**Tuning the change in volume per atom of HfTiSiGe (Pmm2) through the pressure**

Using VASP with PBE, we search for the pressure at which the change in volume per atom of HfTiSiGe (Pmm2) equals -3.610 % to within 0.200 %. Keep in mind that runs are possible at 2, 4, 6 and 8 GPa and at no other settings.

We begin at 2 GPa, which gives -1.804 %.
Too high at the first, end-of-range setting. That leaves settings on one side only. The next, 6 GPa, gives -5.073 %.
By a linear estimate through the last two runs, the target lies near 4.2 GPa. The run at 4 GPa, the nearest available setting, gives -3.502 %.
Since this falls within the tolerance, the search ends after three runs.